Finding the share of Se replaced by S at which NbW3Se8 (Pm) has a given density

The task is to find the share of Se replaced by S at which NbW3Se8 (Pm) has a density of 8.41 g/cm³. A deviation of 0.07 g/cm³ is allowed. Each run is a calculation with r2SCAN+D3(BJ), done in VASP. Only the following settings can be computed: 0, 12.5, 62.5, 75 and 100 %.

The first setting is 62.5 %. The value there is 7.41 g/cm³.

Too low. With one point we cannot tell which way to move. So we try 12.5 %. The result is 8.21 g/cm³.

A linear estimate from the last two runs gives about 0 %. The nearest available setting is 0 %. There we get 8.39 g/cm³.

The target of 8.41 g/cm³ is reached within the tolerance. The search ends after three runs.